Among 13 crystals of space group P3m1 that contain carbon, we look for a density of 4.78 g/cm³, within 0.30 g/cm³. The density of each candidate is calculated in turn, with PBEsol in GPAW.

The mean atomic mass of all candidates is known beforehand and is given in the table.

| candidate | mean atomic mass (u) |
|---|---|
| MoSi2C3 | 31 |
| SnPb3C4 | 99 |
| TaWCN | 98 |
| VPbCO | 72 |
| Ge5Sn2C | 77 |
| Hf4PtSnC4 | 108 |
| Ti3Ta5C4 | 91 |
| TaGaGeC | 84 |
| WMoC | 97 |
| HfNbCN | 74 |
| Hf3Ti3C4 | 73 |
| Hf3TiAl2C2 | 83 |
| Si5SnC6 | 28 |

Among crystals of space group P3m1 that contain carbon, a higher mean atomic mass has mostly gone with a higher density in earlier results. This tells us where to look first.

The first candidate is SnPb3C4, and its density comes out as 9.33 g/cm³.

Too high. We therefore choose VPbCO, with a lower mean atomic mass of 72 u, and obtain 7.63 g/cm³.

That is too high, so we turn to a crystal with a lower mean atomic mass: MoSi2C3, with 31 u. It gives 4.68 g/cm³.

That is within the tolerance, so this crystal is the one we wanted.